## Selecting a crystal by maximum zone-centre phonon frequency without LO shift among crystals that contain calcium

Here, 10 crystals that contain calcium are candidates, and the task is to find one whose maximum zone-centre phonon frequency without LO shift is 217 cm⁻¹, within 10 cm⁻¹. Maximum zone-centre phonon frequency without LO shift is calculated for each in turn with PBEsol in GPAW.

Earlier calculations give the mean nearest-neighbour distance for each candidate, as listed below.

| candidate | mean nearest-neighbour distance (Å) |
|---|---|
| CaZn3O4 (P3m1) | 1.99 |
| Rb2Ca2SbAs (P4mm) | 3.20 |
| Ca2TaBiO6 (Fm-3m) | 2.20 |
| Na2CaSe2 (Ibam) | 2.82 |
| CaPbPBr (Pmm2) | 2.72 |
| Ca2NCl (R-3m) | 2.55 |
| Ca3SiO (Pm-3m) | 2.53 |
| CaLiPb2 (F-43m) | 3.30 |
| CaZnHgS3 (P3m1) | 2.46 |
| SrCaF4 (R-3m) | 2.38 |

Earlier results for crystals that contain calcium show that those with a larger mean nearest-neighbour distance mostly have a lower maximum zone-centre phonon frequency without LO shift, and this guides the choice.

For the first candidate, Ca2TaBiO6, the result is 855 cm⁻¹. Too high. Next comes CaLiPb2, whose mean nearest-neighbour distance is larger at 3.30 Å, and it gives 217 cm⁻¹. At 217 cm⁻¹, CaLiPb2 meets the target. In total, two runs were made.